Using PBE in VASP 6.6.1, we look for the share of O replaced by N that brings the lattice parameter c of CuO (P4_2/mmc) to 5.1517 Å, allowing a tolerance of 0.0020 Å. No settings other than 0, 6.25, 12.5 and 25 % were considered in the runs.

The first run, at 25 %, gives 5.1177 Å.

Starting from an end setting, the search obtained a value below the target, so only settings on the opposite side remain under consideration. Of these, 6.25 % is taken next and gives 5.1507 Å. That result is close enough to the target, so no further runs are needed. In total the search took two runs.